# Ga2O3 (R-3c) and thickness of a film with (0001) faces: a step-by-step search for a wanted mean nearest-neighbour distance

In this example we want to find the thickness of a film with (0001) faces at which the mean nearest-neighbour distance of Ga2O3 (R-3c) comes to 1.893 Å, within 0.003 Å. We answer this with calculations using MACE-MPA-0 in MACE. Only 4.5, 6.7, 9 and 11.2 Å are available as settings for the runs, and any answer must be chosen from among them.

At 4.5 Å, the starting point of the search, the result is 1.842 Å.

Since the first run sat at the edge of the available settings and its value was too low, all remaining candidates lie on one side. Of these, 9 Å comes next, and it gives 1.894 Å.

This is close enough to 1.893 Å to count as a match, so no further runs are needed. In total we made two runs.